The biaxial strain in the (0001) plane is varied until the volume per atom of HfSnSe2S2 (P3m1) equals 22.5 Å³ to within 0.1 Å³. Each run is a calculation with PBE+D3(BJ) in the unnamed code. Calculations are available only at the following settings: -3, -1.5, 0, +1.5 and +3 %.

At 0 %, the starting point, the calculation returns 23.6 Å³. The present value is too high. As stretching a crystal usually gives it more volume, the appropriate next setting is −3 %. The calculation at this setting gives 22.5 Å³. This result is within the tolerance, and the search ends after two runs.